Which of 8 crystals that contain aluminium has a mean nearest-neighbour distance of 2.46 Å, within 0.03 Å? The mean nearest-neighbour distance is calculated for one candidate at a time with MACE-MPA-0 in MACE. The mean atomic mass of every candidate is already known. The table lists it.

```
candidate    structure  mean atomic mass (u)
Al5Ni2Cu2Ir         Cm                 57.16
AlGaSiO5            Pc                 25.60
Al4Ni2RhIr        Pmm2                 65.06
Al2Ni2CuAg        Amm2                 57.13
AlGaBP3           Imm2                 33.41
ScAlN2          Pna2_1                 24.99
Al2O3              R3m                 20.39
Al2CoPt        Heusler                 76.99
```

The choice is guided by a trend seen in earlier results for crystals that contain aluminium. In these, the mean nearest-neighbour distance is mostly larger where the mean atomic mass is higher.

1. The search starts with AlGaBP3. The result is 2.21 Å.
2. Since the value is too low, the next candidate should have a higher mean atomic mass. For Al2Ni2CuAg (57.13 u), the result is 2.46 Å.

This lies within the tolerance. This crystal is the one that was sought.